Reaching a chosen density in Mo2SeS3 (P3m1) by adjusting strain along [1-100] under uniaxial stress

Calculations with PBE+D3(BJ) in VASP are used to determine the strain along [1-100] under uniaxial stress at which the density of Mo2SeS3 (P3m1) comes to 5.65 g/cm³, within a tolerance of 0.01 g/cm³. In answering it, we can draw only on calculations at 0, +1.2, +2.4 and +3.6 %, the settings at which runs are possible.

A first calculation at 0 % returns 5.69 g/cm³.
The result up to this point is too high. It is known that stretching a crystal usually lowers its density, so the setting has to be shifted accordingly, and with +1.2 % the calculation gives 5.65 g/cm³.
The result is close enough to the target value of 5.65 g/cm³ to fall within the tolerance, and the search is complete after two runs.